We seek the pressure at which the minimum optical phonon frequency of HfN (NiAs type) comes to 134.2 cm⁻¹, within 0.9 cm⁻¹. Each run is a calculation with PBE in CP2K 2026.2. The available runs are limited to 0, 5, 10 and 15 GPa.

Starting at 0 GPa, we obtain 122.8 cm⁻¹.

With the first run at the edge of the range and its value too low, one side of the range is closed. The next run is at 10 GPa. Its value is 134.3 cm⁻¹. This value is close enough to the target of 134.2 cm⁻¹. No further run is needed.